## Search over the pressure for a target minimum direct gap of GeO2 (rutile)

The aim is a minimum direct gap of 2.62 eV for GeO2 (rutile), within 0.03 eV. The pressure required is searched for with r2SCAN in GPAW. All calculations were performed on structures relaxed with PBEsol. Calculations are available for 0, 2.5, 5, 7.5 and 10 GPa only.

A first run at 0 GPa gives 2.21 eV. The first run was made at the extreme setting and gave a value that is too low, so only settings on one side remain. The next run, at 2.5 GPa, gives 2.34 eV. Linear estimation from the last two results gives about 7.9 GPa. At 7.5 GPa, the nearest setting available, 2.61 eV is obtained. With this, the tolerance is satisfied. In total, three runs were made.